The search concerned 11 crystals of space group I-4. A bulk modulus of 228.32 GPa, with a tolerance of 6.00 GPa, was to be found, and the candidates were calculated one at a time at the SevenNet-l3i5+D3(BJ) level with SevenNet.

The candidates are listed below together with their formation energy, taken from earlier calculations.

| candidate | formation energy (eV/atom) |
|---|---|
| GaCu2BSe4 | -0.27 |
| Zn4SiGeO8 | -1.82 |
| GaNO4 | -0.62 |
| ZrHfGe2O8 | -2.64 |
| Al4GaAsP4 | -0.53 |
| LiPbBO4 | -1.71 |
| ZrHfSiGeO8 | -2.89 |
| AlCu2BSe4 | -0.34 |
| Zn2GePbP4 | -0.06 |
| InCu2BSe4 | -0.23 |
| Al4GaAs4P | -0.45 |

In earlier results for crystals of space group I-4, candidates with a higher formation energy mostly showed a lower bulk modulus. The search is directed accordingly. A first calculation for Zn2GePbP4 gave 66.92 GPa. The value falls short of the target. Accordingly, ZrHfGe2O8, whose formation energy is lower at -2.64 eV/atom, was calculated next and yielded 220.39 GPa. A linear estimate from the last two results indicated a formation energy of about -2.77 eV/atom. The nearest remaining candidate, ZrHfSiGeO8 (-2.89 eV/atom), yielded 230.62 GPa. This crystal meets the tolerance and is recorded as the result of the search, which required three runs.